The question here is at which strain along [11-20] under uniaxial stress the volume per atom of Ga6InSb7 (R3m) comes within 0.030 Å³ of 29.634 Å³. I answered it with PET-OMAD-S calculations in UPET. I can only run the calculation at the following settings: -2, -1, 0, +1 and +2 %.

At −1 %, the first run gives 29.225 Å³. The current value is too low. From physics, stretching a crystal usually gives it more volume. The next setting is therefore +1 %, and there the value is 29.502 Å³. The linear estimate from the last two runs is about +2.0 %. I used +2 %, the nearest setting available, and it gives 29.632 Å³. The result meets the target of 29.634 Å³ within the tolerance, so the search ends after three runs.